A search over crystals that contain cadmium for a chosen value of minimum direct gap

We have 9 crystals that contain cadmium and want one with a minimum direct gap of 1.093 eV, allowing 0.030 eV. Calculations with PBEsol in VASP 6.6.1 are made for one candidate at a time.

Earlier calculations have already provided the volume per atom for all candidates. They are collected in the following table.

<table>
<tr><th>candidate</th><th>volume per atom (Å³)</th></tr>
<tr><td>Mg2Cd4SeS5 (P3m1)</td><td>24.59</td></tr>
<tr><td>CdSiAsP (I2_12_12_1)</td><td>22.30</td></tr>
<tr><td>Zn2CdSe2S (P3m1)</td><td>23.17</td></tr>
<tr><td>Mg2BeCd4Se7 (R3m)</td><td>25.99</td></tr>
<tr><td>Cd4TeS3 (Cm)</td><td>26.96</td></tr>
<tr><td>AlCdAgTe3 (Cm)</td><td>31.37</td></tr>
<tr><td>ZnCd2Hg2S5 (Imm2)</td><td>23.86</td></tr>
<tr><td>Zn2CdHgTe4 (P3m1)</td><td>31.11</td></tr>
<tr><td>ZnCdB4H16 (Cmm2)</td><td>8.42</td></tr>
</table>

For crystals that contain cadmium, earlier results suggest that volume per atom and minimum direct gap mostly move in opposite directions. A candidate with a larger volume per atom is therefore likely to have a smaller minimum direct gap, and we choose accordingly.

Our first candidate, Mg2Cd4SeS5, has a minimum direct gap of 0.927 eV.

Since we are below the target, we choose a crystal with a smaller volume per atom. Zn2CdSe2S, at 23.17 Å³, gives 1.108 eV.

This crystal meets the requirement, which completes the search.